I look for a longitudinal speed of sound of 3.585 km/s, within 0.100 km/s, among 15 crystals of the CsCl type. The calculations are done with CHGNet 0.3.0 in the chgnet package, one crystal at a time.

Each candidate comes with a known mean atomic mass, given in this table.

```
candidate	mean atomic mass (u)
YHg	145
CoGe	66
YMg	57
YAu	143
AlIr	110
HfRu	140
LuZn	120
LaZn	102
AlCo	43
ScRu	73
VRu	76
YZn	77
AlRu	64
ZrZn	78
HfV	115
```

Within crystals of the CsCl type, earlier results point to a trend: the mean atomic mass and the longitudinal speed of sound mostly move in opposite directions. I choose the next candidate with this in mind.

1. My first choice is LuZn, with a result of 2.909 km/s.
2. That is too low, so I turn to a crystal with a lower mean atomic mass: LaZn, at 102 u. It gives 2.909 km/s.
3. Since the value lies below the target, I choose a crystal with a lower mean atomic mass. This is ZrZn (78 u), which gives 3.637 km/s.

That is within the tolerance, so this is the crystal I was looking for.